Using PBEsol in VASP, the band gap is calculated for one candidate after another, in order to find which of 15 crystals of space group C222_1 reaches 3.379 eV within 0.200 eV. The table below lists the mean nearest-neighbour distance of each candidate, as obtained in earlier calculations.

| candidate | mean nearest-neighbour distance (Å) |
|---|---|
| SiSe2 | 2.2919 |
| AlIn2B2Sb5 | 2.4572 |
| SnO2 | 1.9368 |
| MgZn2S3 | 2.3446 |
| Al3AsP2 | 2.3848 |
| AlGaInP3 | 2.3963 |
| AlGa2In2Sb5 | 2.6964 |
| GeO2 | 1.7387 |
| LaN3O9 | 1.3934 |
| SiO2 | 1.6151 |
| Hg3Te2Se | 2.7178 |
| Sc3TaO7 | 2.0155 |
| Na2ZnPbO4 | 2.0505 |
| YGaSb2 | 2.8566 |
| LaP3O9 | 1.5885 |

Among crystals of space group C222_1, the band gap has in earlier results mostly fallen as the mean nearest-neighbour distance rises, and the search is guided accordingly. The first crystal calculated is AlGaInP3, with a result of 1.452 eV. The result lies below the target. The next choice is therefore SnO2, whose mean nearest-neighbour distance of 1.9368 Å is smaller. Its result is 2.155 eV. As the value falls short of the target, the next candidate should have a smaller mean nearest-neighbour distance. This is SiO2, at 1.6151 Å, which gives 5.586 eV. A straight line through the last two results puts the target at a mean nearest-neighbour distance of about 1.8220 Å. Of the crystals left, GeO2 comes nearest, with 1.7387 Å. It gives 3.441 eV. This crystal therefore satisfies the condition, and the search ends after four runs.